## A search among crystals of three elements for a given volume per atom

The target is a volume per atom of 12.8 Å³, within 0.7 Å³. There are 11 crystals of three elements to choose from. Each is calculated in turn with SevenNet-l3i5+D3(BJ) in SevenNet.

The following table lists the candidates with their mean atomic mass, known beforehand.

```
candidate  structure  mean atomic mass (u)
Lu3YO6            Pm                 70.98
HfTi3O8         Immm                 37.51
WMo3S8            Pm                 60.68
InAlN2        Pmn2_1                 42.45
Sc2GaN3       I4/mmm                 33.61
Mg2ZnO3        P-3m1                 27.00
LiAlSe2       Pna2_1                 47.97
MgZnO2         P-6m2                 30.42
Cs3CdCl5      I4/mcm                 76.49
Zr2HfSe6        C2/m                 92.75
Al2GaSb3          Cc                 81.49
```

Earlier results for crystals of three elements show a trend. Those with a higher mean atomic mass mostly have a larger volume per atom. We use this to guide the choice.

The search begins with Zr2HfSe6. Its volume per atom is 24.7 Å³.

The value exceeds the target. WMo3S8, whose mean atomic mass is lower at 60.68 u, is calculated next. It gives 17.3 Å³.

By a linear estimate, the target needs a mean atomic mass of about 41.18 u. Among the remaining crystals, InAlN2 is closest at 42.45 u. Its result is 12.8 Å³.

This crystal is the one we looked for. The search ends here.